Which of 10 crystals of four elements has an effective electron mass of 0.292 mₑ within 0.020 mₑ? Effective electron mass is calculated one candidate at a time with r2SCAN in GPAW 26.7.0. Structures were relaxed beforehand with PBEsol. Each candidate's band gap is already known from earlier calculations:

\begin{tabular}{lrr}
\hline
candidate & structure & band gap (eV) \\
\hline
Al4SbAsP2 & Pmm2 & 0.83 \\
Li4Zn4AsP3 & P-43m & 1.30 \\
GaInBP3 & P3m1 & 0.41 \\
KNa2BiF6 & Fm-3m & 3.79 \\
In7SbAs2P4 & Cm & 0.33 \\
LuAlGa2O6 & R3 & 3.88 \\
CuCNO & R3m & 1.72 \\
Ga5InAs2P4 & P1 & 1.41 \\
CuTeCN & R3m & 1.49 \\
Cs2TeBr3Cl3 & Fmm2 & 2.34 \\
\hline
\end{tabular}

Previous results for crystals of four elements mostly pair a larger band gap with a larger effective electron mass, and candidates are chosen accordingly. For KNa2BiF6, the first candidate, effective electron mass is 1.421 mₑ. The result is too high, which points to a smaller band gap. The next candidate is therefore GaInBP3, with a band gap of 0.41 eV, and it gives 0.170 mₑ. By a straight line through the last two results, the target lies near a band gap of 0.74 eV. Al4SbAsP2, at 0.83 eV, comes nearest and gives 0.276 mₑ. Match found after three runs: this crystal meets 0.292 mₑ within tolerance.